**Which biaxial strain in the (10-10) plane gives MgTe (wurtzite) the volume per atom I wanted**

I searched for the biaxial strain in the (10-10) plane at which the volume per atom of MgTe (wurtzite) comes to 35.5 Å³, with a tolerance of 0.1 Å³, running PBE in VASP 6.6.1. Runs are only possible at -3, -1.5, 0, +1.5 and +3 %, so I'll stick to those.

First I tried +1.5 %. That gives 35.0 Å³.

At this point the value is too low. Since stretching a crystal usually gives it more volume, I moved to +3 %, which gave 35.5 Å³. Since this is within the tolerance, I ended the search here.